### Finding the share of Be replaced by Mg that gives BeTe (zinc blende) a target lattice parameter a

To find the share of Be replaced by Mg that brings the lattice parameter a of BeTe (zinc blende) to 5.695 Å (within 0.040 Å), I ran a series of PBEsol calculations in the unnamed code. I can only run the calculations at 0, 25, 75 and 100 %, so the answer has to come from one of those settings.

I started at 25 % and got 5.825 Å. That is too high, and one run doesn't tell me which way to go, so I made a second run at 75 %. It gives 6.230 Å. A straight line through the last two runs reaches the target at about 9 %. The nearest setting I can use is 0 %, which gives 5.605 Å. Neither 0 % nor 25 % is within the tolerance, although 5.695 Å lies between their results and there is no setting in between. 0 % is the closest, giving 5.605 Å. Linear interpolation gives about 10 % for the target.